Target: a band gap of 2.471 eV, within 0.100 eV, among 10 crystals that contain zinc. Candidates are calculated one at a time with LDA in SIESTA. The table below lists the mean nearest-neighbour distance of every candidate, taken from earlier calculations.

\begin{tabular}{lrr}
\hline
candidate & structure & mean nearest-neighbour distance (Å) \\
\hline
Zr2Zn & I4/mmm & 2.8741 \\
Cu2ZnSnS4 & Aem2 & 2.2730 \\
TiZnGaIr & F-43m & 2.6223 \\
ZnGa & P4/mmm & 2.5496 \\
Zn4SeS3 & Amm2 & 2.3005 \\
ZnCdHg2Te2S2 & P3m1 & 2.5103 \\
Zn2Cd4Te5S & P1 & 2.5748 \\
ZnCdW2O8 & P2 & 1.8803 \\
TiZnBr6 & R-3 & 2.4980 \\
ZnAgF3 & Pnma & 2.0691 \\
\hline
\end{tabular}

For crystals that contain zinc, earlier results indicate that band gaps mostly fall as mean nearest-neighbour distances rise. Candidates are chosen accordingly. The first candidate is TiZnGaIr, with a band gap of 0.353 eV. Below target. ZnAgF3, whose mean nearest-neighbour distance is smaller at 2.0691 Å, gives 1.310 eV. The value is too low. ZnCdW2O8, with a smaller mean nearest-neighbour distance of 1.8803 Å, comes next and gives 2.811 eV. No remaining candidate has a mean nearest-neighbour distance between 1.8803 Å and 2.0691 Å, the range implied by the results so far and by the search rule. The search therefore ends without a match. Closest value: 2.811 eV, for ZnCdW2O8.